GeS (Pnma): adjusting biaxial strain in the (100) plane to reach a chosen in-plane stress

Goal: find the biaxial strain in the (100) plane at which the in-plane stress of GeS (Pnma) reaches -1.3 GPa, within 0.2 GPa. We run rev-vdW-DF2 calculations in VASP. The setup allows runs at -2.4, -1.2, +1.2 and +2.4 % and at no other settings.

We begin with -2.4 %, which yields -2.9 GPa.

So far the value is too low, and more stretching needs more tensile stress. This points to +1.2 % as the next setting. It gives 1.1 GPa.

Drawing a straight line through the last two points puts the target near -1.0 %. At -1.2 %, the nearest option, we obtain -1.4 GPa.

That is within the tolerance. The search takes three runs in total.